# Screening crystals of space group R-3m by longitudinal speed of sound

Among 13 crystals of space group R-3m, we look for one with a longitudinal speed of sound of 2.86 km/s, to within 0.20 km/s. Candidates are calculated one after another with PET-OMat-S in UPET 0.3.1. Before the search, the mean nearest-neighbour distance of each candidate is known from previous calculations, as listed below.

\begin{tabular}{lr}
\hline
candidate & mean nearest-neighbour distance (Å) \\
\hline
ZnPbTe2 & 3.01 \\
In2Co3Te2 & 2.56 \\
VMoC2 & 2.12 \\
ZrTaGe2 & 2.66 \\
Zr5C2N3 & 2.31 \\
AgAu4 & 2.92 \\
Ni3Ru & 2.51 \\
Zr6TiN7 & 2.27 \\
VMoN2 & 2.10 \\
Cs4NbBiCl12 & 2.78 \\
Zr2FeNi3 & 2.60 \\
Ti7CN6 & 2.13 \\
La2Al3Ru & 2.96 \\
\hline
\end{tabular}

Earlier results hold a useful trend for crystals of space group R-3m. Their longitudinal speeds of sound mostly fall as their mean nearest-neighbour distances rise, so a larger mean nearest-neighbour distance points to a lower longitudinal speed of sound, and this guides the choice.

Starting with In2Co3Te2, the longitudinal speed of sound comes out as 3.89 km/s. The value exceeds the target. A crystal with a larger mean nearest-neighbour distance is next, ZrTaGe2 with 2.66 Å, and it gives 4.54 km/s. The step to ZrTaGe2 went the wrong way, contrary to the rule of thumb. The mean nearest-neighbour distance is only part of the picture. Because the last result is too high, the search moves to a crystal with a larger mean nearest-neighbour distance, namely AgAu4 (2.92 Å). The result is 2.88 km/s. Its value matches the target of 2.86 km/s within the tolerance, so this is the crystal we were looking for.